The biaxial strain in the (10-10) plane that gives NbCu2BrN2 (P-6m2) a chosen density

The target is a density of 6.593 g/cm³ for NbCu2BrN2 (P-6m2), within 0.020 g/cm³. The setting to vary is biaxial strain in the (10-10) plane. Each run uses PET-MAD-S 1.6 in UPET. The settings at which a calculation may be performed are restricted to 0, +1.5, +3 and +4.5 %.

The first result is 6.971 g/cm³. It comes from the run at 0 %. So far the result was too high. It is known that stretching a crystal usually lowers its density. That pointed to +3 % as the next setting. The run gave 6.730 g/cm³. Draw a straight line through the last two results. It meets the target near +4.7 %. The closest setting is +4.5 %, which gives 6.601 g/cm³. The target is 6.593 g/cm³, and this is within the tolerance. We stop here.